Task: find which of 11 crystals that contain sulfur has a formation energy of −0.803 eV/atom, within 0.020 eV/atom. The formation energy is calculated for one candidate at a time with LDA in SIESTA 5.4.2. The following table gives the mean atomic mass of every candidate, known in advance.

\begin{tabular}{lr}
\hline
candidate & mean atomic mass (u) \\
\hline
WMoS4 (Pm) & 68 \\
GaAuTeS (R3m) & 107 \\
PbSeS (Ima2) & 106 \\
ScSb3Te5S (R3m) & 108 \\
Mg5HgTe3S3 (P3m1) & 67 \\
ZnCd2HgS4 (Pc) & 77 \\
Mg3Zn2S5 (I4/mmm) & 36 \\
InBi2SbS6 (R3m) & 85 \\
Mo2TeSeS2 (P3m1) & 77 \\
Mg3Zn3TeSe3S2 (P31m) & 58 \\
MgCd3Se2S2 (Cm) & 73 \\
\hline
\end{tabular}

For crystals that contain sulfur, the formation energy is mostly higher where the mean atomic mass is higher, according to earlier results. The next candidate is chosen on this basis.

1. Starting with ZnCd2HgS4, the result is −0.654 eV/atom.
2. This is too high, so the next candidate has a lower mean atomic mass: Mg5HgTe3S3, with 67 u. It gives −0.942 eV/atom.
3. The linear estimate from the last two results is a mean atomic mass of about 72 u. The closest candidate left is MgCd3Se2S2, at 73 u, which gives −0.799 eV/atom.

With this crystal the target −0.803 eV/atom is met, and the search ends after three runs.